At which thickness of a film with (010) faces does the density of states near the Fermi level of Zr2HfTiN2 (Amm2) reach 0.75 states/eV per atom, within 0.01 states/eV per atom? This was determined by PBE calculations in VASP 6.6.1. Runs can be carried out at 3.8, 7.7, 11.5 and 15.4 Å and at no other settings.

The value obtained at 3.8 Å, the starting point, is 0.98 states/eV per atom.

The value from the first run, taken at an end of the range, was too high. Since the search cannot go further in that direction, it proceeds to 7.7 Å, where the value is 0.88 states/eV per atom.

The last step went in the right direction but not far enough, so the next run is at 11.5 Å, which gives 0.81 states/eV per atom.

Since the last change was in the correct direction but insufficient, 15.4 Å is tried next and yields 0.75 states/eV per atom.

The result is within the tolerance, so no further runs are needed. The search required four runs in total.